Among 14 point defects in crystals that contain nitrogen, the task is to identify a crystal whose defect formation energy equals 2.05 eV within 0.20 eV. Each candidate in turn is calculated with PET-OMat-S in UPET 0.3.1. For each candidate, the outward shift of the neighbours is already known from earlier calculations. These values are listed below.

```
candidate   crystal structure                                                                               defect  mean outward shift of neighbours (Å)
SiGeSnN4                   Pm                                    Ge-on-Si antisite (site 1 of 2), cell of 28 atoms                                   0.1
ScAlN2                   C2/m                 N vacancy, +1% biaxial strain in the (11-20) plane, cell of 35 atoms                                   0.1
Al2GaIn3N6               P3m1                                  N vacancy (next to 1 Ga and 3 In), cell of 35 atoms                                  −0.1
Ga6PN5                   P3m1                                           Ga vacancy (site 6 of 6), cell of 35 atoms                                   0.3
Al5InN6                    R3                                           Al vacancy (site 1 of 3), cell of 23 atoms                                   0.3
Ta4CN                   P-3m1                                                    C-on-N antisite, cell of 24 atoms                                   0.0
ZrTiCrN3                 P3m1                                  N vacancy (next to 3 Ti and 3 Zr), cell of 23 atoms                                   0.1
Ti5SnN6                  C2/m                                  N vacancy (next to 2 Sn and 4 Ti), cell of 23 atoms                                   0.0
Al2B3N5                    Cm                                            N vacancy (site 5 of 5), cell of 29 atoms                                   0.4
ZrHfTiN3                 P3m1                                                  Ti-on-Hf antisite, cell of 24 atoms                                   0.0
Al4PN3                     Pm  Al vacancy (site 4 of 4), +1.5% biaxial strain in the (001) plane, cell of 31 atoms                                   0.4
Sc6InN7                  Immm                                    In-on-Sc antisite (site 3 of 3), cell of 28 atoms                                   0.1
Si2GeSn3N8                 Pm                                            N vacancy (site 8 of 8), cell of 27 atoms                                  −0.1
Cu2NF                   P-4m2                                                          N vacancy, cell of 31 atoms                                  −0.2
```

Among point defects in crystals that contain nitrogen, earlier results show that those with a larger outward shift of the neighbours mostly also have a higher defect formation energy. This trend guided the choice of candidates. The first candidate is the Al vacancy in Al5InN6, and its defect formation energy comes out as 8.90 eV. Since the result lies above the target, the next candidate should have a smaller outward shift of the neighbours. This is the N vacancy in Al2GaIn3N6, with −0.1 Å, and its calculation gives 0.95 eV. As this is below the target, the next candidate is the C-on-N antisite in Ta4CN, whose outward shift of the neighbours of 0.0 Å is larger. Its calculation yields 0.42 eV. With the C-on-N antisite in Ta4CN, the result moved in the direction opposite to the one suggested by the outward shift of the neighbours. The rule of thumb is thus only approximate, and the search proceeds. Since the result lies below the target, the next candidate should have a larger outward shift of the neighbours. This is the Ge-on-Si antisite in SiGeSnN4, with 0.1 Å, and its calculation gives 1.99 eV. This value meets the target within the tolerance, so this crystal is the one being looked for.